## Films that contain silicon: selection by work function

Which of 9 films that contain silicon has a work function of 4.739 eV, within 0.040 eV? Candidates are run in turn with PBEsol in the unnamed code.

Earlier calculations give the following values of mean nearest-neighbour distance for the candidates.

```
candidate             crystal structure                     film  mean nearest-neighbour distance (Å)
TaSi2(11-20)                     P6_222                    6.4 Å                                2.532
TaSiGe(001)                           –   8 Å, Ge at the surface                                2.645
Co3Ni5Ru2Si20(11-20)                  –   9 Å, Ru at the surface                                2.302
CoIrSiGe(001)                      P2_1                    9.4 Å                                2.350
TiPtSi(010)                        Pnma                    9.4 Å                                2.448
LaSi2(100)                     I4_1/amd                    6.4 Å                                2.584
WSiC2(11-20)                       P3m1                    6.2 Å                                1.877
Ti2NbSi3(100)                         –  11 Å, Nb at the surface                                2.613
Ti2VSi2Ge(001)                        –    9 Å, V at the surface                                2.497
```

Guiding rule, from earlier results for films that contain silicon: the mean nearest-neighbour distance and the work function mostly move in opposite directions, so a larger mean nearest-neighbour distance points to a smaller work function. First candidate: Ti2NbSi3(100). Calculated work function: 3.862 eV. The value falls short of the target. Next is Co3Ni5Ru2Si20(11-20), which has a smaller mean nearest-neighbour distance (2.302 Å). Result: 4.959 eV. Fitting a straight line to the last two results gives a mean nearest-neighbour distance near 2.364 Å. CoIrSiGe(001), with 2.350 Å, is closest among those left and returns 4.808 eV. Linear estimate from the last two points: mean nearest-neighbour distance about 2.372 Å. The closest remaining candidate is TiPtSi(010), at 2.448 Å, which yields 4.748 eV. That matches the target of 4.739 eV, so this crystal is the one sought. The search is complete after four runs.